**Finding the biaxial strain in the (001) plane that sets the strain normal to the plane of Sc2ZnO4 (spinel)**

The aim is to find the biaxial strain in the (001) plane at which Sc2ZnO4 (spinel) has a strain normal to the plane of -2.2 % within 0.2 %, using r2SCAN+D3(BJ) calculations in the unnamed plane-wave code. Runs are available only at -2, -1, +1 and +2 %.

The first run, at -1 %, gives 1.0 %. The current value is too high, and a crystal that is stretched in a plane usually gets thinner across it. This points to +2 % as the next setting. It gives -2.1 %. This is within the tolerance, and the search ends.